For InTe (P6_3/mmc), the minimum direct gap should reach 1.58 eV, give or take 0.01 eV. The setting varied is the strain along [11-20] under uniaxial stress, and each run uses PBE0 in PySCF. The structures used here come from an earlier relaxation with PBE+D3(BJ). Runs are available only at the following settings: -0.75, 0, +0.75 and +1.5 %.

The first run, at 0 %, gives 1.52 eV.

Since the result lies below the target and one run says nothing about the trend, a second run is made at -0.75 %. It yields 1.58 eV.

This is close enough to 1.58 eV, so no further runs are needed.